**Searching crystals of space group P4mm for a wanted elastic constant C11**

Target: an elastic constant C11 of 171 GPa, within 9 GPa, among 11 crystals of space group P4mm. Each candidate is calculated separately with PET-OMat-S in UPET.

Here is the mean nearest-neighbour distance for each candidate, taken from earlier calculations.

```
candidate   mean nearest-neighbour distance (Å)
Ti2CuAg                                  2.6968
Cs2Mg2BiSb                               3.2895
KTaSO2                                   2.2100
Al3FeNi3Ag                               2.4896
NbAlCoNi                                 2.5141
Ti5Al10Mo                                2.7489
Cs2KLiCl4                                2.8813
NbW2Mo                                   2.7678
SrIn2Si2                                 2.8497
NiPdSiGe                                 2.3976
ScTaFeCo                                 2.6402
```

Among crystals of space group P4mm, a larger mean nearest-neighbour distance has mostly gone with a lower elastic constant C11 in earlier results, so the search uses that as a guide. I started with Al3FeNi3Ag, which gives an elastic constant C11 of 195 GPa. Too high. Going to a larger mean nearest-neighbour distance, I picked NbAlCoNi (2.5141 Å), which gives 268 GPa. With NbAlCoNi, the result moved off target despite its mean nearest-neighbour distance. The search goes on. Since the result lies above the target, we turn to a crystal with a larger mean nearest-neighbour distance. This is Ti5Al10Mo, at 2.7489 Å, and it gives 164 GPa. So Ti5Al10Mo it is, with 164 GPa, close enough to 171 GPa. That took three runs.